I search for the pressure that gives CoSi2 (fluorite) a volume per atom of 12.39 Å³ (tolerance 0.03 Å³), calculating with SCAN in VASP 6.6.1. Runs are possible at 0, 3, 6 and 12 GPa only, so I have to work with those points.

Run 1, at 3 GPa, gives 12.22 Å³.

Pressure lowers the volume per atom. With the current value too low, that points me to 0 GPa, and the run there gives 12.40 Å³.

That is within the tolerance, so I stop here after two runs.

For exactly 12.39 Å³, interpolation between the runs gives a setting of about 0.17 GPa.